### The density of crystals of space group P3m1 that contain arsenic and the selection of a candidate

To find which of 16 crystals of space group P3m1 that contain arsenic reaches a density of 5.373 g/cm³ within 0.200 g/cm³, the candidates are calculated one by one with optB86b-vdW in VASP. The following table gives the known mean atomic mass of every candidate.

```
candidate	mean atomic mass (u)
GaIn2Sb2As	102.97
WAsBr	112.89
Al6SbAs3P2	47.53
B3As2N	32.71
Ga2In4Sb5As	106.87
AlInAsP	61.92
GaIn2AsP2	72.71
Cd2AsCl	83.80
Ga3AlAs4	66.98
Ga6SbAs3P2	68.90
B3BiAs2	65.21
TaWMoAs3	114.25
AlCo2Ag2As	72.58
GaIn2AsN2	67.05
AlIn2As3	80.23
AlInSbAs	84.62
```

As earlier results for crystals of space group P3m1 that contain arsenic show, those with a higher mean atomic mass tend to have a higher density, which serves as a guide in choosing candidates.

Starting with AlIn2As3, the calculation gives 4.944 g/cm³. To bring the value up, the next candidate is AlInSbAs, whose mean atomic mass is higher at 84.62 u. The result is 4.796 g/cm³. The result for AlInSbAs moved away from the target, against the rule of thumb, so mean atomic mass is not all that counts. The search continues. With the value too low, GaIn2Sb2As follows, having a higher mean atomic mass of 102.97 u. It gives 5.469 g/cm³. The tolerance is satisfied, which identifies this crystal as the one the search was looking for.